**HgGeO3 (R32): dependence of the density on pressure**

Calculations with LDA in CP2K were used to find the pressure that brings the density of HgGeO3 (R32) to 9.561 g/cm³ within 0.030 g/cm³. Calculations are available only at 0, 3, 6 and 12 GPa.

Starting at 0 GPa, the calculation gives 9.394 g/cm³.

Because pressure raises the density and the present value is too low, setting 6 GPa was taken next. It gave 9.697 g/cm³.

A linear estimate based on the last two runs gives about 3.3 GPa. Of the available settings, 3 GPa is closest. It yields 9.549 g/cm³.

The result agrees with the target of 9.561 g/cm³ within the tolerance, so no further runs were made.